The target is a density of 9.84 g/cm³ for FePd (R-3m), with a tolerance of 0.02 g/cm³. The biaxial strain in the (0001) plane is varied between runs, each calculated with MACE-MPA-0 in MACE 0.3.16. At settings other than -3, -2, -1 and 0 %, no runs could be done.

Starting at −3 %, one obtains 10.01 g/cm³. It is known that stretching a crystal usually lowers its density. With the current value too high, the search therefore moves to −1 %, where the result is 9.71 g/cm³.

A straight line through the last two runs reaches the target at about −1.9 %. The nearest available setting is −2 %, which gives 9.85 g/cm³. With this value the tolerance is met, and the search is complete.